## Finding the thickness of a film with (100) faces at which Lu4S5O (C2) reaches a target electron affinity

The goal is to find the thickness of a film with (100) faces that brings the electron affinity of Lu4S5O (C2) to 2.641 eV, with a tolerance of 0.006 eV. Each run is an HSE06+D3(BJ) calculation in the unnamed code. All calculations start from structures relaxed beforehand with r2SCAN. You can only run the calculation at the following settings: 4.9, 9.8, 14.7 and 19.6 Å.

Our first run is at 19.6 Å. The result is 2.626 eV. Our first run sat at the end of the range of settings, and its value came out too low. Only settings on one side remain, so we try 14.7 Å next, which gives 2.642 eV. We are within the tolerance now, so the search stops here after two runs.